Searching among crystals that contain germanium for a crystal with a target transverse speed of sound

Which of 10 crystals that contain germanium has a transverse speed of sound of 1.93 km/s, within 0.05 km/s? The transverse speed of sound is calculated for one candidate at a time with PBEsol in the unnamed plane-wave code.

Known values of the mean atomic mass for the candidates are as follows.

```
candidate              mean atomic mass (u)
SrMg2InGe (I4mm)                       64.7
TiSi2GeO8 (C2)                         25.4
IrGe (C2/m)                           132.4
Sc2GeSnO7 (Cm)                         35.7
PdRuGe (half-Heusler)                  93.4
VMo4Si2Ge (I4/mcm)                     70.4
Si2GeSn3N8 (Pm)                        42.6
SiGeSnN4 (Pm)                          39.4
GaCo3Ge2 (P6/mmm)                      65.3
Hf2GeSn (R3m)                         137.1
```

A guide for the search comes from earlier results for crystals that contain germanium. Within this group, a higher mean atomic mass mostly goes with a lower transverse speed of sound.

GaCo3Ge2 is calculated first, and its transverse speed of sound is 3.40 km/s.

Because the last result exceeds the target, Hf2GeSn is taken next for its higher mean atomic mass of 137.1 u. Its result is 1.96 km/s.

With this the search is complete. This crystal meets the target of 1.93 km/s within the tolerance.